## Finding a crystal with a chosen minimum direct gap among films that contain aluminium

Among 13 films that contain aluminium, a crystal is sought whose minimum direct gap is 2.3 eV, within 0.1 eV. Each candidate is calculated in turn with r2SCAN, using VASP.

Values of mean nearest-neighbour distance from prior calculations are available for all candidates:

| candidate | crystal structure | film | mean nearest-neighbour distance (Å) |
|---|---|---|---|
| AlN(10-10) | P6_3/mmc | 14.3 Å | 1.887 |
| Al2GaAsP2(010) | Imm2 | 5.9 Å | 2.361 |
| AlAs(11-20) | wurtzite | 6.0 Å | 2.426 |
| AlIn2SbP2(010) | Imm2 | 4.3 Å | 2.462 |
| Al2B3As5(100) | C2 | 12.4 Å | 2.171 |
| Al4GaAsP4(010) | Cm | 5.8 Å | 2.343 |
| ZnAlSbTe(11-20) | R3m | 8.7 Å | 2.623 |
| Al2GaB3N6(10-10) | P31m | 8.6 Å | 1.594 |
| AlGaPN(11-20) | P3m1 | 3.5 Å | 1.923 |
| AlIn2As2P(010) | Imm2 | 6.2 Å | 2.520 |
| Al2InPN2(11-20) | P3m1 | 3.5 Å | 1.915 |
| ScAlN2(11-20) | R3m | 6.6 Å | 1.894 |
| InAlSb2(11-20) | P3m1 | 8.9 Å | 2.702 |

Among films that contain aluminium, a larger mean nearest-neighbour distance has in earlier results mostly gone with a smaller minimum direct gap. The search makes use of this.

Starting with AlAs(11-20), the result is 1.7 eV.

Since the result is too low, Al2B3As5(100) is chosen next for its smaller mean nearest-neighbour distance of 2.171 Å. The result is 1.1 eV.

Contrary to expectation, the result for Al2B3As5(100) moved away from the target. This shows that the mean nearest-neighbour distance alone is not decisive. The search proceeds. Since the result is too low, Al2GaB3N6(10-10) is chosen next for its smaller mean nearest-neighbour distance of 1.594 Å. The result is 3.1 eV.

From a straight line through the last two points, a mean nearest-neighbour distance of about 1.825 Å is expected to meet the target. AlN(10-10) comes closest at 1.887 Å and gives 2.3 eV.

This crystal fulfils the requirement. No further candidates are examined.